**Finding the share of Se replaced by S that gives SnSe (rock salt) a target density**

Target: a density of 5.4 g/cm³ for SnSe (rock salt), within 0.1 g/cm³. I vary the share of Se replaced by S and calculate with PBEsol, using SIESTA. I have no settings other than 0, 25, 50, 75 and 100 % to work with.

Starting point 100 %. Result: 5.2 g/cm³.

Since the first run sat at an extreme setting and gave too low a value, only one direction is left to search. The next run used 75 %. It gave 5.5 g/cm³.

That meets the target of 5.4 g/cm³, and I end the search.

An interpolation between runs puts 5.4 g/cm³ at about 83.3 %.